**Which of the crystals of four elements has the wanted effective hole mass?**

Using WC in GPAW 26.7.0, I calculate the effective hole mass of one candidate at a time until one of 8 crystals of four elements reaches 1.233 mₑ, within 0.040 mₑ. The geometries were fixed in advance by a relaxation with r2SCAN, and these calculations used them as they were.

The following table lists the minimum direct gap for every candidate, as known from earlier calculations.

```
candidate   structure  minimum direct gap (eV)
CuAgBi2O4       P-6m2                     1.25
HfTiPb2O6        I4mm                     2.67
GeSnTeSe          R3m                     0.43
AlGaAg2S4         I-4                     1.40
CuBSeS            P-4                     1.51
AlGaAg2Se4        I-4                     0.67
SrMg2AsP         P4mm                     1.67
Al2GaSb2As       Imm2                     0.49
```

For crystals of four elements, earlier results suggest that the effective hole mass is mostly larger where the minimum direct gap is larger. I let this guide the search.

First I calculate CuAgBi2O4, which gives 1.602 mₑ.

Since the value is too high, I choose a crystal with a smaller minimum direct gap, namely GeSnTeSe at 0.43 eV. Its result is 0.208 mₑ.

The linear estimate from the last two results is a minimum direct gap of about 1.03 eV. Among the remaining crystals, AlGaAg2Se4 with 0.67 eV is nearest, and its result is 0.237 mₑ.

After three runs, I end the search here. Going by the results so far and the rule I used to choose candidates, the crystal I am looking for should have a minimum direct gap between 0.67 eV and 1.25 eV. None of the crystals I have not yet tried falls in that range. The closest I came was CuAgBi2O4, with 1.602 mₑ.